We determine the strain along [001] under uniaxial stress at which the basal-plane Drude plasma energy of LaMg (CsCl type) reaches 3.781 eV to within 0.004 eV, using PBEsol calculations performed with VASP 6.6.1. The available runs are restricted to settings of -2, -1, +1 and +2 %.

An initial calculation at -1 % yields 3.842 eV. The result exceeds the target. As the direction of the dependence is not yet known, a further run at +1 % is performed, yielding 3.789 eV. The direction was right but the step too small. A run at +2 %, further along, gives 3.779 eV. The result agrees with the target of 3.781 eV within the tolerance, which concludes the search. From the interpolated results, exactly 3.781 eV corresponds to a setting of about +1.80 %.